Using PET-MAD-S 1.6 in UPET 0.3.1, we search for the biaxial strain in the (11-20) plane at which the mean nearest-neighbour distance of GaInO3 (R3c) equals 1.9648 Å within 0.0010 Å. The settings you can choose from are -1.6, -0.8, 0, +0.8 and +1.6 %, and nothing in between can be run.

Starting at 0 %, we obtain 1.9744 Å.
The current value is too high. We know that stretching a crystal usually moves its atoms apart. That points to −1.6 % as the next setting, and it gives 1.9622 Å.
One of the runs at −1.6 % and 0 % is above the target and the other below, so we go to −0.8 % in between. The result is 1.9683 Å.
None of the available settings works. The results for the neighbouring settings −1.6 % and −0.8 % lie on either side of 1.9648 Å, each outside the tolerance. The best we can offer is −1.6 %, at 1.9622 Å. A straight line between the two results gives about −1.26 % for the target.

For reference, the following table collects every run from this section in the order they were done.

<table>
<tr><th>strain (%)</th><th>mean nearest-neighbour distance (Å)</th></tr>
<tr><td>0</td><td>1.9744</td></tr>
<tr><td>−1.6</td><td>1.9622</td></tr>
<tr><td>−0.8</td><td>1.9683</td></tr>
</table>